Identification of a crystal with a given Debye temperature among crystals that contain silicon

The aim is to identify, among 11 crystals that contain silicon, a crystal with a Debye temperature within 20.00 K of 592.41 K. The Debye temperature is obtained with SevenNet-0 in SevenNet for a single candidate at a time.

Earlier calculations provide the volume per atom for every candidate. These values are given in the following table.

\begin{tabular}{lrr}
\hline
candidate & structure & volume per atom (Å³) \\
\hline
SiCO4 & P2\_1 & 11.090 \\
ZrCo6Si3Ge3 & P-6m2 & 12.792 \\
TiMoSi & P-62m & 15.159 \\
SiC & P3m1 & 10.496 \\
Re2SiGe & P2\_1 & 14.462 \\
HfCoSi & half-Heusler & 16.046 \\
Na2CuSi2O6 & P2\_1/c & 13.464 \\
ZrHfSiGeO8 & Pmmm & 11.116 \\
NbSi7C8 & Cm & 10.923 \\
HfCd2SiN4 & Pc & 14.075 \\
Zr2HfSi3O12 & P2 & 16.468 \\
\hline
\end{tabular}

The choice follows a trend seen in earlier results for crystals that contain silicon, in which a larger volume per atom mostly goes with a lower Debye temperature.

For ZrCo6Si3Ge3, the first candidate, the calculation yields 410.61 K. Being too low, this result points to a crystal with a smaller volume per atom. The choice falls on NbSi7C8 (10.923 Å³), which yields 778.62 K. Being too high, this result points to a crystal with a larger volume per atom. The choice falls on ZrHfSiGeO8 (11.116 Å³), which yields 586.16 K. This value agrees with the target of 592.41 K within the tolerance, so this crystal is the one sought.